We want a crystal with a minimum direct gap of 1.837 eV, within 0.100 eV, from a list of 11 crystals that contain germanium. Method: LDA, program: SIESTA, one candidate per run. Structures come from an earlier relaxation with PBEsol. We already have the mean atomic mass for all candidates, listed here:

| candidate | mean atomic mass (u) |
|---|---|
| HfGeO4 (I4_1/a) | 52.52 |
| Si9Ge7 (Pm) | 47.57 |
| Si3GeSn2 (Imm2) | 65.72 |
| Zn2SiGeN4 (Pc) | 35.94 |
| MgZnGe2O6 (R3) | 33.09 |
| CaLi2GeO4 (I-42m) | 23.82 |
| SiGeO4 (P2_1/c) | 27.45 |
| ZrSiGe2O6 (Pmm2) | 36.06 |
| Si7Ge (Cm) | 33.65 |
| Si2GeSnO8 (Pm) | 31.29 |
| HfGe2SnO8 (Cmm2) | 47.54 |

For crystals that contain germanium, past results show mean atomic mass and minimum direct gap mostly moving in opposite directions: a higher mean atomic mass, a smaller minimum direct gap. That steers the search.

Run 1 is Zn2SiGeN4, and the minimum direct gap comes out as 2.995 eV. Too high, so we chose Si9Ge7, with a higher mean atomic mass of 47.57 u. It gives 0.573 eV. That falls short. Trying a lower mean atomic mass with ZrSiGe2O6 (36.06 u) gives 2.250 eV. Since the value exceeds the target, the next candidate is HfGe2SnO8, whose mean atomic mass is higher at 47.54 u. Its result is 1.548 eV. After four runs, the search ends without a suitable crystal. By the guiding rule and what we've computed, its mean atomic mass should lie between 36.06 u and 47.54 u. No untried candidate does. The best we got was 1.548 eV, for HfGe2SnO8.